Goal: a density of 6.37 g/cm³ for ScInN2 (C2/m), within 0.01 g/cm³, by adjusting the strain along [001] under uniaxial stress. All runs use PBE in VASP. Calculations can be run at -1.2, 0, +1.2 and +2.4 %, but not at values in between or beyond these.

Starting at 0 %, I get 6.33 g/cm³.

The value so far is too low. Since stretching a crystal usually lowers its density, I moved to −1.2 %, which gave 6.37 g/cm³. The value is within the tolerance, which completes the search in two runs.